The question was which of 15 crystals that contain tantalum would reach a Young's modulus of 201.13 GPa, to within 10.00 GPa. To answer it, the Young's modulus was calculated for one candidate after another with PET-OMAD-S, using UPET. The following table gives the volume per atom of the candidates, which had been calculated earlier.

<table>
<tr><th>candidate</th><th>structure</th><th>volume per atom (Å³)</th></tr>
<tr><td>Ta2MoN3</td><td>P-6m2</td><td>10.4</td></tr>
<tr><td>TaC</td><td>zinc blende</td><td>13.8</td></tr>
<tr><td>ScTaO4</td><td>P2/c</td><td>11.5</td></tr>
<tr><td>TaVWP3</td><td>Cm</td><td>14.2</td></tr>
<tr><td>ZrTaNb2N4</td><td>P-6m2</td><td>10.7</td></tr>
<tr><td>Ta2Nb3C5</td><td>Amm2</td><td>11.3</td></tr>
<tr><td>TiTaW2Mo4</td><td>P4/mmm</td><td>15.6</td></tr>
<tr><td>TiTa2Ru3</td><td>P4/mmm</td><td>15.0</td></tr>
<tr><td>Ta2NbC3</td><td>Immm</td><td>11.0</td></tr>
<tr><td>TiTaAl2</td><td>Pmmm</td><td>16.0</td></tr>
<tr><td>ZrTa5C6</td><td>P-3m1</td><td>11.2</td></tr>
<tr><td>Ta2VB6</td><td>R-3m</td><td>8.6</td></tr>
<tr><td>ZrTaV4</td><td>I2_12_12_1</td><td>15.3</td></tr>
<tr><td>Li2ScTaS4</td><td>P2/m</td><td>16.3</td></tr>
<tr><td>ZrTa3C4</td><td>Pm-3m</td><td>11.3</td></tr>
</table>

Earlier results for crystals that contain tantalum showed that those with a larger volume per atom mostly had a lower Young's modulus, and this was used to guide the choice of candidates.

I started with TaVWP3, which gave 308.83 GPa. This was too high, so a crystal with a larger volume per atom was chosen next: Li2ScTaS4, whose volume per atom was 16.3 Å³. It gave 104.48 GPa. A linear estimate from the last two results placed the target at a volume per atom of about 15.3 Å³. The nearest candidate left was ZrTaV4 (15.3 Å³), which gave 65.55 GPa. For ZrTaV4, the result went the wrong way, against the rule of thumb. The volume per atom was therefore not the whole story, and the search continued. Because the result was too low, the search turned to a smaller volume per atom. TiTa2Ru3, with a volume per atom of 15.0 Å³, gave 198.87 GPa. Since this was close enough to 201.13 GPa, this crystal was the one looked for and the search ended after four runs.